### Target volume per atom for Ca2TiSiO6 (P4/mmm): search over strain along [110] under uniaxial stress

The search looks for the strain along [110] under uniaxial stress that brings the volume per atom of Ca2TiSiO6 (P4/mmm) to 10.592 Å³ within 0.004 Å³, using rigid-ion Morse calculations in LAMMPS 22 Jul 2025. Only the settings -0.5, 0, +0.5 and +1 % are available for runs.

The first run, at 0 %, gives 10.538 Å³. The current value is too low. Since stretching a crystal usually gives it more volume, the next run uses +1 %, which gives 10.592 Å³. This is within the tolerance, so the search ends.